Finding the pressure that gives Ga2CdS4 (I-4) a chosen mean nearest-neighbour distance

Using Quantum ESPRESSO with LDA, we search for the pressure at which the mean nearest-neighbour distance of Ga2CdS4 (I-4) equals 2.2638 Å to within 0.0020 Å. Only the following settings can be computed: 0, 1.5, 3 and 6 GPa.

We start with 0 GPa and obtain 2.2990 Å. The result is too high. Physics helps with the next choice here: pressure usually brings the atoms closer together. Following this, we move to 3 GPa, which gives 2.2791 Å. Fitting a straight line to the last two points, we expect the target at roughly 5.3 GPa. The closest available choice, 6 GPa, yields 2.2629 Å. The result is within the tolerance of the target value, so no further runs are needed. In total the search took three runs.